It is to be determined at which biaxial strain in the (001) plane the strain normal to the plane of TiRuPb2O6 (Pmm2) is 0.77 %, with a tolerance of 0.20 %. PBE calculations in the unnamed plane-wave code are used for this. For this question, results can be obtained at -1.6, -0.8, +0.8 and +1.6 % only.

A first run was made at -1.6 %, giving 1.92 %.

With the value so far being too high, the search is moved towards -0.8 %, because a crystal that is stretched in a plane usually gets thinner across it. This run gives 0.86 %. The result lies within the tolerance of the target, and no further runs are made. In total, two runs were required.